We search 10 films that contain tantalum for a density of states near the Fermi level of 0.360 states/eV per atom within 0.020 states/eV per atom, computing one candidate at a time with LDA in GPAW 26.7.0.

Previous calculations supply the mean nearest-neighbour distance of all candidates, listed below.

| candidate | crystal structure | film | mean nearest-neighbour distance (Å) |
|---|---|---|---|
| TaMnGe4(100) | C2/m | 4.1 Å | 2.5651 |
| TaVF(010) | Cm | 4.6 Å | 2.0662 |
| TaNbWC3(110) | I4mm | 6.6 Å | 2.1036 |
| TaN(11-20) | WC type | 5.8 Å | 2.0843 |
| Ta3Nb2(001) | C2/m | 5.1 Å | 2.6865 |
| TaW3Si3Ge2(100) | – | 12 Å, Ta at the surface | 2.5299 |
| TiTaAl4(010) | Amm2 | 5.8 Å | 2.7120 |
| TaSi2(0001) | P6_222 | 4.4 Å | 2.5395 |
| TaNbW2O8(010) | Cmmm | 7.0 Å | 1.9289 |
| Ta2NbAl9(100) | C2/m | 13.6 Å | 2.6545 |

We pick candidates with a simple rule that holds for films that contain tantalum: a larger mean nearest-neighbour distance usually comes with a higher density of states near the Fermi level. For TaSi2(0001), the first candidate, you obtain 0.614 states/eV per atom. The result lies above the target. You move to a smaller mean nearest-neighbour distance and pick TaNbWC3(110) (2.1036 Å), which yields 0.481 states/eV per atom. The value is too high. Next is TaNbW2O8(010), whose mean nearest-neighbour distance of 1.9289 Å is smaller, and the result is 0.349 states/eV per atom. The value is close enough to 0.360 states/eV per atom, so this crystal is the answer.